I look among 14 crystals that contain sodium for one with an effective electron mass of 0.41 mₑ within 0.02 mₑ, calculating each candidate in turn with PBEsol in VASP 6.6.1.

From earlier calculations, I already have the band gap for every candidate:

```
candidate           band gap (eV)
NaZnHCl2 (Pmmm)              2.18
NaScSn2O6 (P4/mmm)           1.50
NaGaSe2 (R-3m)               0.49
NaBrO3 (R3m)                 3.30
Na4LiF5 (R-3m)               6.41
Na4SiGeO6 (Cm)               3.34
CsNa3O2 (C2/m)               1.37
Ba3Na3BiP2 (P-6)             0.45
NaYBr2Cl2 (R3m)              3.78
NaZr2BiO6 (P4/mmm)           1.85
NaSrCO3F (P-6m2)             3.55
NaZnBO3 (C2/c)               2.97
Na4H3Cl (Pm-3m)              3.23
NaLaMg4P4 (P2/m)             0.92
```

My choice was guided by earlier results for crystals that contain sodium. In these, a larger band gap mostly comes with a larger effective electron mass.

For Na4SiGeO6, the first candidate, I get 0.45 mₑ.

That is too high, so I take a crystal with a smaller band gap next: Na4H3Cl, with 3.23 eV. It gives 0.48 mₑ.

Contrary to the rule of thumb, Na4H3Cl took the value further from the target. The band gap clearly does not decide everything, and I go on. To bring the value down, I pick NaZnBO3, with a smaller band gap (2.97 eV), and get 0.45 mₑ.

To bring the value down, I pick NaZnHCl2, with a smaller band gap (2.18 eV), and get 0.76 mₑ.

The result for NaZnHCl2 moved away from the target, against the rule of thumb, so the band gap is not all that counts. I continue the search. Since the value is above the target, I choose NaGaSe2, whose band gap is smaller at 0.49 eV. Its result is 0.32 mₑ.

A linear estimate gives a band gap of about 0.84 eV. The nearest remaining candidate is NaLaMg4P4 with 0.92 eV, and its result is 0.42 mₑ.

So this crystal is the one I was looking for, found after six runs.